The question is which share of Te replaced by S brings the volume per atom of ZrTe (WC type) to 24.3 Å³, within 0.3 Å³. It is answered by PBE calculations carried out with the unnamed plane-wave code. Runs are available at 0, 33.3, 66.7 and 100 % and at no intermediate or further settings.

At 100 %, the first calculation gives 17.9 Å³. The first run used a setting at one end of the available range, and the result was too low. Only settings on one side are therefore left, and 33.3 % was run next. It gave 22.2 Å³. Drawing a straight line through the last two points puts the target near 1 %. The run at 0 %, the nearest available setting, gives 24.3 Å³. Since this is close enough to 24.3 Å³, the search is complete.

For reference, the runs described above are collected in the table below in the order in which they were made.

\begin{tabular}{lr}
\hline
share replaced (\%) & volume per atom (Å³) \\
\hline
100 & 17.9 \\
33.3 & 22.2 \\
0 & 24.3 \\
\hline
\end{tabular}